Which of 9 crystals that contain zinc has a basal-plane phonon-limited electron mobility at 300 K of 333.61 cm²/(V s) (tolerance 30.00 cm²/(V s))? Candidates are evaluated sequentially with r2SCAN in VASP 6.6.1. The mobility also draws on other calculations: HSE06 bands from VASP, and GGA electron–phonon couplings from Quantum ESPRESSO.

Earlier calculations give the effective electron mass of each candidate:

| candidate | electron mass (mₑ) |
|---|---|
| CaZn3O4 (R-3m) | 0.270 |
| Zn2BeSeS2 (I-4m2) | 0.214 |
| ZnMoN2 (P6_3/mmc) | 0.525 |
| ZnTe (wurtzite) | 0.115 |
| ZnAlAsS (R3m) | 0.199 |
| MgZnS2 (R3m) | 0.222 |
| SrZn2N2 (P-3m1) | 0.126 |
| ZnO (wurtzite) | 0.188 |
| ZnS (wurtzite) | 0.199 |

Earlier results for crystals that contain zinc show that a larger effective electron mass mostly accompanies a lower basal-plane phonon-limited electron mobility at 300 K. This trend guides the choice of candidates. The search starts with ZnMoN2: 84.43 cm²/(V s). The value falls short of the target. CaZn3O4, whose effective electron mass is smaller at 0.270 mₑ, is calculated next. It gives 232.01 cm²/(V s). The last value lies below the target. Moving to a smaller effective electron mass, Zn2BeSeS2 (0.214 mₑ) is calculated, and 458.57 cm²/(V s) is obtained. From a linear fit to the last two results, the target corresponds to an effective electron mass near 0.245 mₑ. MgZnS2, at 0.222 mₑ, is calculated next: 325.90 cm²/(V s). As this result lies within tolerance of the target value, this crystal is the one sought.